This search goes through 14 crystals with the zinc-blende structure to find one with a static permittivity of 8.0 within 0.2. Candidates are calculated one by one using PBEsol in VASP.

The table below lists the band gap of each candidate, taken from earlier calculations.

| candidate | band gap (eV) |
|---|---|
| BAs | 1.08 |
| MgSe | 2.52 |
| BaS | 2.67 |
| AlN | 3.18 |
| MgTe | 2.35 |
| BSb | 0.65 |
| ScAs | 1.48 |
| GaP | 1.45 |
| AlAs | 1.34 |
| GaN | 1.73 |
| BeS | 2.91 |
| MgO | 3.50 |
| BeSe | 2.46 |
| MgS | 3.33 |

Within crystals with the zinc-blende structure, earlier results link the two properties. Crystals with a larger band gap mostly have a lower static permittivity, and we pick the next candidate with this in mind. First we calculate BeSe and get 7.7. Since the result is too low, the next candidate should have a smaller band gap. We take GaN (1.73 eV) and get 10.5. Fitting a straight line to the last two results gives a band gap of about 2.38 eV. The best match left is MgTe (2.35 eV), which comes out at 7.9. With this result, the crystal we were after has been found.